Here the question is which crystal among 10 crystals that contain tantalum reaches a Young's modulus of 91 GPa, within 10 GPa. We calculate the Young's modulus candidate by candidate with PET-OMat-S in UPET 0.3.1. Before starting, we gather the formation energy of each candidate from earlier calculations in the following table.

```json
[
  {"candidate": "TaAgW2", "structure": "Cmm2", "formation energy (eV/atom)": 0.22},
  {"candidate": "TaSi4Ge5", "structure": "Cm", "formation energy (eV/atom)": 0.29},
  {"candidate": "Ta4Se3SN4", "structure": "I4mm", "formation energy (eV/atom)": -0.77},
  {"candidate": "Ta4Si3Ge", "structure": "Pmmm", "formation energy (eV/atom)": -0.17},
  {"candidate": "Ta3Nb3As5P", "structure": "Cm", "formation energy (eV/atom)": -0.65},
  {"candidate": "Ta2NbCN2", "structure": "Pm", "formation energy (eV/atom)": -0.86},
  {"candidate": "Ta3Nb3C2N4", "structure": "Cm", "formation energy (eV/atom)": -0.84},
  {"candidate": "ZrTa2Nb2WN6", "structure": "P-6", "formation energy (eV/atom)": -1.06},
  {"candidate": "ZrTaCoSi2", "structure": "I-4m2", "formation energy (eV/atom)": -0.48},
  {"candidate": "HfTaC2", "structure": "P-6m2", "formation energy (eV/atom)": -0.60}
]
```

Among crystals that contain tantalum, earlier results show that the Young's modulus is mostly lower when the formation energy is higher, which gives us a sensible order in which to test the candidates. As a first candidate we take Ta4Se3SN4, which gives 193 GPa. Too high. A crystal with a higher formation energy should bring us closer, so we try ZrTaCoSi2 with -0.48 eV/atom, which gives 147 GPa. A straight line through the last two results puts the target at a formation energy of about -0.13 eV/atom. Of the candidates left, Ta4Si3Ge is closest, at -0.17 eV/atom. It gives 199 GPa. Contrary to the rule of thumb, Ta4Si3Ge takes us further from the target. Clearly the formation energy does not decide everything, and the search goes on. Since we are above the target, the next candidate should have a higher formation energy. We choose TaAgW2, whose formation energy is 0.22 eV/atom, and get 95 GPa. That makes this crystal the one sought, and no further candidates need to be checked.